This section asks which strain along [0001] under uniaxial stress gives Ga2InAu2 (P6_3/mmc) a volume per atom of 20.869 Å³, within 0.010 Å³. Each run is a rev-vdW-DF2 calculation in CP2K 2026.2. The choice is restricted to the settings 0, +1, +2 and +3 %, since runs are possible at these values only.

The search begins at 0 %, with a result of 20.719 Å³. It is well established that stretching a crystal usually gives it more volume. With the current value too low, the sensible next choice is +1 %, and it yields 20.791 Å³.

A linear estimate from the last two results puts the target near +2.1 %. We therefore run at +2 %, the closest available setting, and obtain 20.868 Å³. That is within the tolerance, so the search stops here.

Here are all of the runs from this part, in the order in which they were made.

<table>
<tr><th>strain (%)</th><th>volume per atom (Å³)</th></tr>
<tr><td>0</td><td>20.719</td></tr>
<tr><td>1</td><td>20.791</td></tr>
<tr><td>2</td><td>20.868</td></tr>
</table>